In this part we want to find which of 11 crystals that contain germanium has a formation energy of -0.353 eV/atom, within 0.080 eV/atom. The formation energy is calculated for one candidate at a time with PBE in Quantum ESPRESSO 7.5.

The known mean atomic mass values of the candidates are these:

\begin{tabular}{lr}
\hline
candidate & mean atomic mass (u) \\
\hline
SiGe3Pb4C8 (I-4m2) & 73 \\
MgZnGeO4 (I2\_12\_12\_1) & 32 \\
SiGe4Sn5 (R3m) & 91 \\
Si2GeN4 (I-42d) & 26 \\
In2CdGe2 (I4\_1/amd) & 97 \\
Au2GePbSe4 (I-4) & 124 \\
ZrTiGe2O6 (Pmm2) & 38 \\
SiGe3O8 (P3m1) & 31 \\
Mn3Ru3Ge2 (Amm2) & 77 \\
HfGeSn2N4 (Cm) & 68 \\
GeSnO4 (Pmn2\_1) & 43 \\
\hline
\end{tabular}

Previous results for crystals that contain germanium suggest that the mean atomic mass and the formation energy tend to rise together: a higher mean atomic mass mostly means a higher formation energy. We let this guide our choice.

The first candidate is SiGe3O8, and its formation energy comes out as -1.789 eV/atom. The value is below the target, so we picked Mn3Ru3Ge2, which has a higher mean atomic mass (77 u). Its result is -0.022 eV/atom. Drawing a straight line through the two latest results, we expect the target near a mean atomic mass of 68 u. The closest remaining candidate is HfGeSn2N4 at 68 u, which gives -0.314 eV/atom. Since this is within the tolerance of the target, we can stop here.